The question was which of 14 crystals that contain aluminium had a band gap of 0.655 eV, within 0.100 eV. The band gap was calculated for one candidate at a time with PBEsol+D3(BJ) in GPAW. Structural relaxation had been done beforehand with PBEsol.

Each candidate's mean atomic mass had been known before the search and is given here.

```
candidate	structure	mean atomic mass (u)
AlB3N4	Amm2	14
AlGaIn2Sb2As2	Pmm2	90
Ga3AlN4	Cm	37
AlN	zinc blende	20
AlGaIn2As2P2	Pmm2	67
AlGa2In2P5	Cm	55
AlGaSbP	Pm	62
AlGa2BN4	Amm2	29
Al2PN	R3m	25
GaAlSb2	Cm	85
AlBiO3	R3m	57
AlGaInP3	Imm2	51
Al2BAs2P	P3m1	41
AlInO3	Cm	38
```

For crystals that contain aluminium, earlier results indicated that the band gap was mostly smaller where the mean atomic mass was higher. This rule guided the search. The calculation for AlGa2BN4, the starting candidate, gave 2.480 eV. The result was too high, so a crystal with a higher mean atomic mass was taken next: AlGaIn2As2P2, whose mean atomic mass is 67 u. It gave 0.665 eV. The search ended here, since this was the crystal that had been sought.